To find the strain along [0001] under uniaxial stress at which Si5SnC6 (R3) has a density of 4.20 g/cm³, within 0.01 g/cm³, a series of PBEsol calculations was run in VASP 6.6.1. Only the settings -3, -2, -1 and 0 % were available for the runs.

We start at 0 %, where the calculation yields 4.11 g/cm³. At this point the result is too low. It is known that stretching a crystal usually lowers its density. This points the search toward −1 %, where the value is 4.14 g/cm³. A straight line through the last two runs reaches the target at about −3.0 %. The nearest available setting is −3 %, which gives 4.20 g/cm³. The value is close enough to the target, and the search ends after three runs.